## Finding the pressure that gives Rb2TaNbO6 (Pmm2) its desired band gap

Calculations with HSE06@PBE, performed in GPAW 26.7.0, are used to locate the pressure at which Rb2TaNbO6 (Pmm2) has a band gap of 3.71 eV, within 0.02 eV. The geometries were not optimised in these calculations but taken from an earlier relaxation with r2SCAN. Within this study, a crystal can be computed at 0, 5, 10 and 20 GPa only.

At 5 GPa, the starting point, the calculation returns 3.89 eV. Because the value is above the target and its trend is not yet known, the next run is placed at 10 GPa. It gives 3.75 eV. The step helped but fell short, so the setting is pushed on to 20 GPa, giving 3.71 eV. That is close enough to the target of 3.71 eV, so the search stops after three runs.